At what strain along [100] under uniaxial stress does the band gap of ZnSnAsP (I2_12_12_1) come to 0.807 eV, within 0.010 eV? Calculations with GLLB-SC in GPAW answer this. All calculations start from crystal structures relaxed with HSE06. The available settings are limited to 0, +1.2, +2.4 and +3.6 %.

Our first try is at 0 %, which gives 0.870 eV. The value from the first run, made at one end of the range of settings, is too high. The remaining candidates all lie on one side of it. Taking +2.4 % next, we get 0.744 eV.

The last two runs, joined by a straight line, put the target at roughly +1.2 %. At +1.2 %, the closest setting to that, the result is 0.807 eV. The result is close enough to the target, so we are done after three runs.